Searching crystals of space group Pmn2_1 for a given density of states near the Fermi level

One at a time, 9 crystals of space group Pmn2_1 are calculated with optB86b-vdW in VASP until one has a density of states near the Fermi level of 0.22 states/eV per atom, within 0.01 states/eV per atom. Geometries come from an earlier relaxation with r2SCAN.

The mean atomic mass of each candidate is already known and is listed below.

```
candidate  mean atomic mass (u)
NiPdGe2                   77.59
HfNiSi2                   73.34
TiNiSi2                   40.68
ZrNiSi2                   51.52
NiPdSi2                   55.32
PtIrSiGe                 122.00
PdPtSiGe                 100.55
CoNiSi2                   43.45
CoPtSiGe                  88.68
```

In earlier results for crystals of space group Pmn2_1, the density of states near the Fermi level was mostly lower where the mean atomic mass was higher. This rule, limited to crystals of space group Pmn2_1, informs the selection. The first candidate is PtIrSiGe, with a density of states near the Fermi level of 0.15 states/eV per atom. That is too low, so next comes a crystal with a lower mean atomic mass: CoPtSiGe, at 88.68 u. It gives 0.22 states/eV per atom. Having found the crystal that meets the target, the search stops after two runs.